Goal: the biaxial strain in the (001) plane that brings the mean nearest-neighbour distance of Ba2TaSnO6 (P4/mmm) to 2.2550 Å, within 0.0020 Å. Each run is a calculation with SevenNet-0 in SevenNet. The calculations can be set up at 0, +1.5, +3 and +4.5 %, and at no other settings.

Starting at 0 %, the calculation gives 2.2387 Å. The value so far is too low. Since stretching a crystal usually moves its atoms apart, the next run moves to +3 %, which gives 2.2586 Å. The results at 0 % and +3 % bracket the target. A run at +1.5 %, between the two, gives 2.2501 Å. Between +1.5 % and +3 % the result passes the target of 2.2550 Å, but neither of these two neighbouring settings lands within the tolerance. The nearest result is 2.2586 Å, from +3 %. A straight-line estimate puts the target at about +2.4 %.